The aim was to find the biaxial strain in the (001) plane for which the maximum zone-centre phonon frequency without LO shift of GaInAs2 (P-4m2) equals 226.59 cm⁻¹ to within 0.40 cm⁻¹. To this end, PET-OMat-S calculations were run with UPET. The accessible settings are restricted to -1, -0.5, 0, +0.5 and +1 %, and no runs are possible at any other value.

The first run, at 0 %, gave 228.70 cm⁻¹. The first value lies above the target. To establish which way to proceed, a second run was carried out at −1 %. The result was 232.53 cm⁻¹. The last two results, joined by a straight line, place the target at about +0.55 %. At +0.5 %, the nearest setting available, 226.48 cm⁻¹ was obtained. The tolerance is met, and the search is concluded with three runs in total.